There are 13 crystals that contain cadmium to choose from. We look for one with a mean nearest-neighbour distance of 2.5322 Å, within 0.0400 Å, calculating one candidate at a time with AM05 in SIESTA. The following table gives the known mean atomic mass of each candidate.

| candidate | structure | mean atomic mass (u) |
|---|---|---|
| RbCdBr3 | cubic perovskite | 87.52 |
| Zn3CdO4 | Pm | 46.57 |
| MgCd3O4 | P3m1 | 53.19 |
| ZnCd3TeSe3 | Amm2 | 95.89 |
| ZnCd3S4 | Pm | 66.36 |
| Cd4Te3Se | Pmm2 | 113.93 |
| CdSnSbCl | Amm2 | 97.08 |
| Rb2CdPbBr6 | P4/mmm | 97.00 |
| CdAs2 | I4_122 | 87.42 |
| CdPbTeSe | R3m | 131.55 |
| LiLaCdP2 | Pmmm | 64.04 |
| Cd2SiSnO6 | R3 | 46.76 |
| KCdI2Br | P4/mmm | 97.04 |

The choice is guided by a trend seen in earlier results for crystals that contain cadmium. In these, the mean nearest-neighbour distance is mostly larger where the mean atomic mass is higher.

The search starts with CdPbTeSe. The result is 2.9707 Å. Too high a result points to a crystal with a lower mean atomic mass. The choice is CdSnSbCl, with 97.08 u. It yields 2.9357 Å. The next candidate, ZnCd3S4, has a lower mean atomic mass of 66.36 u, since the last result was too high. It gives 2.4422 Å. This is too low, so a crystal with a higher mean atomic mass comes next. It is CdAs2, with a mean atomic mass of 87.42 u, and it gives 2.5436 Å. With this result the target is met within the tolerance. This crystal is the answer, and the search took four runs.